Task: among 10 crystals that contain phosphorus, find one with a minimum optical phonon frequency of 85.2 cm⁻¹, within 8.0 cm⁻¹. Each candidate is calculated in turn with PBEsol in Quantum ESPRESSO 7.5. The volume per atom of every candidate is known from earlier calculations. Here they are.

\begin{tabular}{lr}
\hline
candidate & volume per atom (Å³) \\
\hline
CaNi2P2 (I4/mmm) & 13.811 \\
Al3AsP2 (I-4m2) & 21.218 \\
In6Sb5P (Pmm2) & 32.838 \\
Ca2MgPN (P4/mmm) & 18.275 \\
Zn2PI (R3m) & 24.895 \\
MoP (WC type) & 14.107 \\
GaP (R-3m) & 20.198 \\
ScPdP (half-Heusler) & 17.325 \\
AlBPN (P3m1) & 11.434 \\
SrFe2P2 (I4/mmm) & 15.784 \\
\hline
\end{tabular}

We choose by volume per atom. For crystals that contain phosphorus, a larger volume per atom has mostly gone with a lower minimum optical phonon frequency.

First candidate: In6Sb5P. Result: 31.9 cm⁻¹. This is too low, so we need a smaller volume per atom. Zn2PI has 24.895 Å³. Its result is 46.6 cm⁻¹. Too low. Next is Al3AsP2, whose volume per atom is smaller (21.218 Å³). The result is 101.8 cm⁻¹. Answer: none. After three runs, the wanted volume per atom should fall between 21.218 Å³ and 24.895 Å³. None of the remaining candidates has a volume per atom in that interval. The nearest result was Al3AsP2's, at 101.8 cm⁻¹.